The density of In2SeS (P-6m2) depends on the biaxial strain in the (0001) plane. We look for the biaxial strain in the (0001) plane that gives 5.07 g/cm³, within 0.01 g/cm³. For this we run vdW-DF-C09 calculations in SIESTA. Only a fixed set of settings is available. These are -2, -1, 0, +1 and +2 %.

A first run at 0 % gives 5.13 g/cm³. Our value is too high. It is known that stretching a crystal usually lowers its density. This points to +2 % as the next setting. With +2 %, the value is 5.00 g/cm³.

The last two runs give a linear estimate of about +0.9 %. The nearest available setting is +1 %. There we get 5.07 g/cm³. The tolerance is met. The search took three runs in total.

The table below lists all runs described above, in the order in which they were made.

```
strain (%)  density (g/cm³)
0                      5.13
2                      5.00
1                      5.07
```